**Biaxial strain in the (100) plane as a means of setting the band gap of MgSiO3 (C2/m)**

The aim is to find the biaxial strain in the (100) plane at which MgSiO3 (C2/m) has a band gap of 5.06 eV, to within 0.04 eV. Calculations were carried out with LDA in VASP. The available settings are limited to -3, -1.5, 0, +1.5 and +3 %.

A first calculation at 0 % gives a value of 4.68 eV.

The value is too low. To establish which way to move, a further run is made at +3 %, with the result 4.25 eV.

A straight line through the last two runs reaches the target at about -2.7 %. The nearest available setting, -3 %, gives 5.09 eV.

The tolerance is satisfied with this run, which concludes the search after three runs.

The table below lists each run described above, in the sequence in which it was performed.

| strain (%) | band gap (eV) |
|---|---|
| 0 | 4.68 |
| 3 | 4.25 |
| -3 | 5.09 |